At which biaxial strain in the (11-20) plane does the density of states near the Fermi level of Ir (hcp) reach 1.192 states/eV per atom, within 0.009 states/eV per atom? I answer this with r2SCAN+SOC calculations in VASP 6.6.1. I took crystal structures that had already been relaxed with r2SCAN. For this exercise, runs are possible at 0, +1.2, +2.4 and +3.6 % only.

I start at 0 % and get 1.137 states/eV per atom. My first run already used a setting at one end of the range, and its value came out too low. That leaves only settings on one side, so I try +1.2 % next. It gives 1.168 states/eV per atom. A straight line through the last two runs reaches the target at about +2.1 %. The nearest setting available is +2.4 %, and it gives 1.211 states/eV per atom. No setting reaches the target within the tolerance. The neighbouring settings +1.2 % and +2.4 % give results on either side of 1.192 states/eV per atom, but neither is close enough. The closest is +2.4 %, with 1.211 states/eV per atom. A straight line between the two results reaches 1.192 states/eV per atom at about +1.9 %.